The question here is at which biaxial strain in the (111) plane the Fermi velocity of Ru (fcc) reaches 7.167 ×10⁵ m/s, within 0.010 ×10⁵ m/s. I answered it with LDA calculations in VASP. The calculations can only be done at -1, -0.5, 0, +0.5 and +1 %.

The search begins at 0 %. Here the result is 7.111 ×10⁵ m/s.

The result is below the target. With only one run, the direction is not yet known. A second run at −0.5 % gives 7.164 ×10⁵ m/s. This value is close enough to 7.167 ×10⁵ m/s. No further runs are needed.